The Young's modulus of 10 crystals of three elements is calculated one candidate at a time, with MACE-MPA-0+D3(BJ) in MACE 0.3.16, until one comes within 6.00 GPa of 79.54 GPa. Earlier calculations give the following values of mean nearest-neighbour distance for the candidates.

```
candidate     structure  mean nearest-neighbour distance (Å)
TeSe3O12            P-1                                 1.85
ScInO3              R32                                 2.11
Sb2Te2Se             Pm                                 2.95
Ba3SrO8            Immm                                 1.88
La4N2O3            Pnnm                                 2.40
MgZn4Te5            R3m                                 2.66
CaZn3O4            Amm2                                 2.01
TiNiSi     half-Heusler                                 2.38
NaLiS2            P-3m1                                 2.43
LuYO3            P2_1/m                                 2.22
```

Among crystals of three elements, earlier calculations indicate that those with a larger mean nearest-neighbour distance generally have a lower Young's modulus, and the selection was made on this basis.

The first calculation, for TiNiSi, yields a Young's modulus of 195.60 GPa. This result is too high, so a crystal with a larger mean nearest-neighbour distance is taken next: Sb2Te2Se, with 2.95 Å. It gives 42.78 GPa. The value falls short of the target. The next candidate therefore has a smaller mean nearest-neighbour distance: MgZn4Te5, at 2.66 Å, which gives 47.30 GPa. This result is too low, so a crystal with a smaller mean nearest-neighbour distance is taken next: NaLiS2, with 2.43 Å. It gives 30.58 GPa. Contrary to the rule of thumb, NaLiS2 gives a value further from the target. The mean nearest-neighbour distance is therefore not the sole factor, and the search goes on. Since the result is too low, La4N2O3 is chosen next for its smaller mean nearest-neighbour distance of 2.40 Å. Its calculated value is 77.91 GPa. This crystal is therefore the one sought.